We sought which of 8 crystals of the NiAs type has a mean nearest-neighbour distance of 2.571 Å, within 0.010 Å, calculating the mean nearest-neighbour distance one candidate at a time with TPSS in VASP. Each candidate's mean atomic mass, known in advance, is listed below.

| candidate | mean atomic mass (u) |
|---|---|
| ZrC | 52 |
| NbAs | 84 |
| ZrN | 53 |
| NbP | 62 |
| NbN | 53 |
| InN | 64 |
| LiBi | 108 |
| CoS | 45 |

The choice among the candidates is guided by earlier results for crystals of the NiAs type, in which a higher mean atomic mass mostly came with a larger mean nearest-neighbour distance.

1. The first candidate is ZrN, with a calculated mean nearest-neighbour distance of 2.297 Å.
2. As the result is too low, InN was taken next because of its higher mean atomic mass, 64 u, and it gives 2.368 Å.
3. Since the result falls short of the target, we moved to a higher mean atomic mass and calculated NbAs (84 u), obtaining 2.640 Å.

The search therefore concludes without finding a suitable crystal. According to the guiding rule and the values obtained so far, the mean atomic mass of the wanted crystal should lie between 64 u and 84 u, but every untried candidate lies outside this window. The nearest value, 2.640 Å, was found for NbAs.